Ga2GeBi2Te7 (P3m1): finding the right biaxial strain in the (0001) plane for a target density

At which biaxial strain in the (0001) plane does the density of Ga2GeBi2Te7 (P3m1) come to 6.877 g/cm³, give or take 0.010 g/cm³? We answer this with r2SCAN+rVV10 runs in VASP. The available settings are limited to -1.5, -0.75, 0, +0.75 and +1.5 %, and the answer must be sought among these.

The first run, at 0 %, gives 6.960 g/cm³. With the value too high and knowing that stretching a crystal usually lowers its density, we step over to +1.5 %. That run gives 6.872 g/cm³. This falls within the tolerance of the target, and the search ends after two runs.